The question addressed was at what pressure the minimum direct gap of Si3Ge3N8 (Pm) would be 5.84 eV, with a tolerance of 0.01 eV. It was answered by a series of PBE0 calculations in the unnamed plane-wave code. The calculations used structures that had previously been relaxed with PBEsol. Only the settings 0, 2, 4 and 6 GPa were accessible to the calculations.

The search began at 6 GPa, where the result was 5.93 eV. Because the opening run sat at an extreme of the range and its result exceeded the target, the search continued from the one side left open. Setting 2 GPa was tried next and yielded 5.74 eV.

From a linear estimate based on the last two runs, the target was expected at about 4.1 GPa. The next run, at 4 GPa, gave 5.84 eV. This value satisfied the tolerance set for the target, and the search finished after three runs in total.